The aim is to find, among 15 crystals of four elements, a crystal whose maximum zone-centre phonon frequency without LO shift is 763.8 cm⁻¹ within 30.0 cm⁻¹. We calculate one candidate after another, using PBEsol in the unnamed code.

For each candidate, the volume per atom is available from previous calculations and is listed below.

| candidate | structure | volume per atom (Å³) |
|---|---|---|
| Sr2ZrHfO6 | Fm-3m | 14.0 |
| TiNbRhMo | F-43m | 15.3 |
| Zn2Ni2AsP | P4mm | 13.1 |
| ZrHfGe2O8 | Cm | 12.7 |
| YSc2In2N5 | R-3m | 12.3 |
| Ca2ZnWO6 | I4/m | 11.6 |
| Ti3VCN3 | P4mm | 9.2 |
| Ta2NbAl12W | Pmmm | 15.4 |
| MgZnSi2O6 | R3 | 8.9 |
| In2CuAsSe2 | I-4m2 | 25.4 |
| CuAuPd2Sn | P3m1 | 17.5 |
| Ba2ZnMoO6 | Fm-3m | 13.1 |
| Mg2GeSnSe6 | R3 | 23.2 |
| MgCu2GeTe4 | I-42m | 27.8 |
| K2NbVO6 | Pm | 13.8 |

To choose the next candidate, we rely on a trend seen in earlier results for crystals of four elements: a larger volume per atom mostly comes with a lower maximum zone-centre phonon frequency without LO shift. Starting with MgCu2GeTe4, we get 258.8 cm⁻¹. That is too low, so next comes a crystal with a smaller volume per atom: CuAuPd2Sn, whose volume per atom is 17.5 Å³. It gives 214.8 cm⁻¹. The result for CuAuPd2Sn moved away from the target, against the rule of thumb, so the volume per atom is not all that counts. We carry on with the search. To bring the result up, we choose Ti3VCN3, whose volume per atom is smaller at 9.2 Å³. The calculation gives 657.3 cm⁻¹. To bring the result up, we choose MgZnSi2O6, whose volume per atom is smaller at 8.9 Å³. The calculation gives 770.5 cm⁻¹. The value agrees with the target within the tolerance, and the search is complete after four runs.